At what biaxial strain in the (001) plane does the minimum direct gap of LaScSi2O7 (C2) come to 4.891 eV, within 0.009 eV? Calculations with PBE in GPAW answer this. Results are available solely for -3, -2, -1 and 0 %.

The search starts at -3 %, with 4.931 eV. Since the result at the extreme setting was already too high, the search continues on the one remaining side with -2 %, which gives 4.896 eV. The result matches the target of 4.891 eV within the tolerance, so the search ends after two runs.